### Finding the share of As replaced by P that gives AlGaIn2As4 (P-42m) a chosen volume per atom

In this search, the setting that changes is the share of As replaced by P, and the goal is a volume per atom of 25.212 Å³ for AlGaIn2As4 (P-42m), within 0.100 Å³. All runs use r2SCAN in VASP. It helps to keep in mind that the calculations cover just 0, 25, 50, 75 and 100 %, and nothing beyond these settings.

The first run, at 0 %, gives 25.503 Å³.

The first run already used a setting at one end of the available range, and its result came out too high. That leaves only settings on one side to try, so the next run uses 25 %. It gives 24.815 Å³.

The search ends without a match. Between 0 % and 25 %, which sit next to each other among the available settings, the result passes through 25.212 Å³, but neither run lands close enough. Of the two, 0 % comes nearest, at 25.503 Å³. Interpolating in a straight line suggests the target would be reached at about 11 %.